This section searches 10 crystals of 5 elements for a Young's modulus of 91 GPa, with a tolerance of 8 GPa. We compute the Young's modulus of one candidate after another with PET-OMAD-S in UPET 0.3.1.

The following table gives, for every candidate, the mean nearest-neighbour distance known from earlier calculations.

\begin{tabular}{lrr}
\hline
candidate & structure & mean nearest-neighbour distance (Å) \\
\hline
Cd2Cu4Sn2Te7S & Cm & 2.527 \\
Al2Ga2InSb4As & C2 & 2.620 \\
TaNb3BiAsP2 & Pmm2 & 2.576 \\
Mg2Ge2SbAs2P & C2 & 2.445 \\
Al3Ga6In2SbP12 & C2 & 2.385 \\
Mg2ZnHgTe3Se & Pm & 2.652 \\
TaV2WCN3 & P3m1 & 2.103 \\
AlGa2InSb2As2 & Cm & 2.532 \\
Ga4Cu2P2SeS3 & C2 & 2.305 \\
B12BiSb2As3P6 & Pm & 2.026 \\
\hline
\end{tabular}

The choice of the next candidate follows a trend seen in earlier results for crystals of 5 elements: a larger mean nearest-neighbour distance mostly comes with a lower Young's modulus.

We begin with AlGa2InSb2As2, which gives 72 GPa. We are below the target and move to Cd2Cu4Sn2Te7S, whose mean nearest-neighbour distance of 2.527 Å is smaller. This gives 47 GPa. Here Cd2Cu4Sn2Te7S departs from the expected trend and moves away from the target, so more than the mean nearest-neighbour distance matters. The search continues. Since the result falls short of the target, the next candidate has a smaller mean nearest-neighbour distance. We take Mg2Ge2SbAs2P (2.445 Å) and find 58 GPa. The value lies below the target. We therefore choose Al3Ga6In2SbP12, with a smaller mean nearest-neighbour distance of 2.385 Å, and obtain 71 GPa. A linear estimate from the last two results places the target near a mean nearest-neighbour distance of 2.293 Å. We take Ga4Cu2P2SeS3, the closest of those left at 2.305 Å, and obtain 93 GPa. This is the crystal the search looks for, and the search ends after five runs.